**Searching among point defects in crystals that contain oxygen for a wanted change in volume per atom**

The task is to pick, from 14 point defects in crystals that contain oxygen, the one whose change in volume per atom is 0.93 % within 0.20 %. We work through the candidates one by one, using LAK in VASP.

The table below lists the distance to the site's neighbours of each candidate, taken from earlier calculations.

```
candidate  crystal structure                                            defect  mean distance to neighbours (Å)
SnO2                P4_2/mnm                        Si-doped, cell of 24 atoms                            2.231
Sr3Ti2O7              I4/mmm                                           7.14% N                            2.058
TaNbO5                  P2/m                         W-doped, cell of 28 atoms                            1.951
IrO2                  rutile                                           12.5% C                            1.941
Ir3WO8                  Immm                        Bi-doped, cell of 24 atoms                            2.246
LiTaO3                   R3c                                          12.5% Hf                            2.074
BaTiO3                  Pmm2  16.7% C, +1.5% biaxial strain in the (100) plane                            2.191
MgAl2O4                  R3m                         F-doped, cell of 28 atoms                            2.072
Ti2O3                   R-3c                                            25% Zr                            2.164
BaHf2PbO6               Pmm2                                           16.7% N                            2.236
BaReO3      cubic perovskite                                            25% Bi                            2.263
SrCuO2                P4/mmm                                            25% Al                            1.838
SiO2                  P3_221                                          11.1% Ga                            1.824
LuBO3                   R-3c                                            25% Zn                            1.845
```

Earlier results for point defects in crystals that contain oxygen show that those with a larger distance to the site's neighbours mostly have a larger change in volume per atom. We can use this to guide our choice.

We start with W-doped TaNbO5. The calculation gives −0.89 %. We are below the target, so we go to Sr3Ti2O7 with 7.14% N, whose distance to the site's neighbours of 2.058 Å is larger. This gives 0.85 %. This is within the tolerance of the target, so this crystal is the one we were looking for.